Using PET-OMat-S in UPET 0.3.1, I compute the volume per atom of one candidate after another among 16 crystals that contain bismuth until one is at 28.576 Å³ to within 0.900 Å³. I list the known mean atomic mass of every candidate here:

```json
[
  {"candidate": "NiAuSn6Bi2", "structure": "P2", "mean atomic mass (u)": 139},
  {"candidate": "ScFe2BiO6", "structure": "R3", "mean atomic mass (u)": 46},
  {"candidate": "NaBiSe2", "structure": "P4/mmm", "mean atomic mass (u)": 97},
  {"candidate": "BiP", "structure": "R3m", "mean atomic mass (u)": 120},
  {"candidate": "InPd4Bi", "structure": "P-6m2", "mean atomic mass (u)": 125},
  {"candidate": "InBiTe2", "structure": "R-3m", "mean atomic mass (u)": 145},
  {"candidate": "Bi2O3", "structure": "R-3c", "mean atomic mass (u)": 93},
  {"candidate": "ZnHgBiBr", "structure": "P3m1", "mean atomic mass (u)": 139},
  {"candidate": "GaIn4Bi5", "structure": "I-4m2", "mean atomic mass (u)": 157},
  {"candidate": "CaZn2BiAs", "structure": "P3m1", "mean atomic mass (u)": 91},
  {"candidate": "Na2ScBiSb", "structure": "P4/nmm", "mean atomic mass (u)": 84},
  {"candidate": "Hg2Bi", "structure": "cubic Laves", "mean atomic mass (u)": 203},
  {"candidate": "AlRuBi2O6", "structure": "Pmm2", "mean atomic mass (u)": 64},
  {"candidate": "Ag3BiTe4", "structure": "C2/m", "mean atomic mass (u)": 130},
  {"candidate": "VPb2BiO6", "structure": "P4/mmm", "mean atomic mass (u)": 77},
  {"candidate": "GaBi", "structure": "zinc blende", "mean atomic mass (u)": 139}
]
```

For crystals that contain bismuth, earlier results suggest that when the mean atomic mass is higher, the volume per atom is mostly larger as well. That guides my next pick.

Starting with ZnHgBiBr, I get a volume per atom of 35.455 Å³.

The result is above the target, so I picked NaBiSe2, with a lower mean atomic mass of 97 u. Result: 26.423 Å³.

Linear estimate: mean atomic mass about 107 u. Nearest remaining: BiP, 120 u. Result: 26.262 Å³.

The result for BiP moved away from the target, against the rule of thumb, so the mean atomic mass is not all that counts. To bring the value up I chose Ag3BiTe4, whose mean atomic mass of 130 u is higher. Its result is 28.282 Å³.

Good enough: this crystal meets the target, and it took four runs.